A chosen longitudinal speed of sound sought among crystals of space group Cmmm

Target: a longitudinal speed of sound of 6.3 km/s within 0.1 km/s, among 13 crystals of space group Cmmm. Each candidate is calculated in turn with MACE-MPA-0 in MACE 0.3.16.

The volume per atom of the candidates, from earlier calculations:

| candidate | volume per atom (Å³) |
|---|---|
| TiNbAl2 | 16.5 |
| Ti2NbN3 | 10.0 |
| VGaO4 | 10.3 |
| TiIrO4 | 11.1 |
| GeSn3O8 | 11.8 |
| VGeO4 | 10.1 |
| HfTiCo4Ge4 | 14.4 |
| MnFe2Ni5 | 11.3 |
| YTaO4 | 13.6 |
| In3Ni2Cu | 18.1 |
| CsKFe4As4 | 21.0 |
| Fe3Ni2Pt | 12.3 |
| TaSeO | 16.8 |

The search is guided by earlier results for crystals of space group Cmmm: where the volume per atom is larger, the longitudinal speed of sound is mostly lower.

For Ti2NbN3, the first candidate, longitudinal speed of sound is 8.3 km/s. The value is above the target, so the next candidate has a larger volume per atom. This is HfTiCo4Ge4 (14.4 Å³), which gives 5.4 km/s. The last two results, joined linearly, point to a volume per atom of about 13.0 Å³. Of those left, YTaO4 is closest (13.6 Å³). Result 6.3 km/s. Match found after three runs: this crystal meets 6.3 km/s within tolerance.